## Which of the crystals that contain copper has the wanted minimum optical phonon frequency

Among 11 crystals that contain copper, we look for one with a minimum optical phonon frequency of 99.5 cm⁻¹, within 3.0 cm⁻¹. Each candidate is calculated in turn with PET-OMat-S in UPET 0.3.1. For each candidate, the bulk modulus is already known from previous calculations:

| candidate | structure | bulk modulus (GPa) |
|---|---|---|
| ScCuSe2 | I-42d | 57.98 |
| TiCuAg2 | P3m1 | 99.58 |
| GdGa2Cu | Cmmm | 77.34 |
| ZrCu2PbS4 | Pm | 59.89 |
| Al2GaCu2 | P3m1 | 92.96 |
| CeCuBi | half-Heusler | 62.87 |
| NiCu3Pt | P3m1 | 138.14 |
| CuGeAsSe | R3m | 60.50 |
| Al2CuAg | P4/mmm | 92.33 |
| Al3Cu2Ir | P4/mmm | 147.21 |
| Al3NiCuRu | P3m1 | 155.00 |

Within crystals that contain copper, earlier results link a higher bulk modulus to a higher minimum optical phonon frequency in most cases. This points the search to the next candidate.

1. Starting with TiCuAg2, we obtain a minimum optical phonon frequency of 49.4 cm⁻¹.
2. This is too low, so a crystal with a higher bulk modulus is next: Al3NiCuRu, with 155.00 GPa. It gives 124.3 cm⁻¹.
3. A straight line through the last two results puts the target at a bulk modulus of about 136.65 GPa. Of the remaining candidates, NiCu3Pt comes nearest, with 138.14 GPa, and it gives 73.0 cm⁻¹.
4. Based on a straight line through the last two values, the target lies at a bulk modulus of approximately 146.85 GPa. The closest candidate not yet calculated is Al3Cu2Ir, at 147.21 GPa, and its result is 97.0 cm⁻¹.

This crystal is therefore the one sought, and the search ends after four runs.